Using r2SCAN in VASP, we calculate the maximum zone-centre phonon frequency without LO shift of one candidate after another from 10 crystals of the Cu3Au type until one comes within 6.00 cm⁻¹ of 185.91 cm⁻¹.

For each candidate we already know the mean atomic mass, as listed below.

| candidate | mean atomic mass (u) |
|---|---|
| YAl3 | 42.5 |
| Al3Co | 35.0 |
| BaIn3 | 120.4 |
| LaGe3 | 89.2 |
| InCu3 | 76.4 |
| Cu3Au | 96.9 |
| TaMo3 | 117.2 |
| CaSn3 | 99.1 |
| YGa3 | 74.5 |
| YIn3 | 108.3 |

Earlier results for crystals of the Cu3Au type show that those with a higher mean atomic mass mostly have a lower maximum zone-centre phonon frequency without LO shift. This guides the choice of the next candidate. First, BaIn3 is calculated, giving 117.64 cm⁻¹. The result is below the target. We therefore move to a lower mean atomic mass and take Cu3Au (96.9 u), which gives 221.32 cm⁻¹. Assuming a straight line through the last two results gives an estimated mean atomic mass of 104.9 u. Of the candidates still open, YIn3, with 108.3 u, is closest. It gives 163.76 cm⁻¹. From the last two results, a straight line suggests a mean atomic mass of about 103.9 u. The remaining candidate closest to this is CaSn3 (99.1 u), giving 181.80 cm⁻¹. Since this agrees with 185.91 cm⁻¹, the crystal sought has been found, after four runs.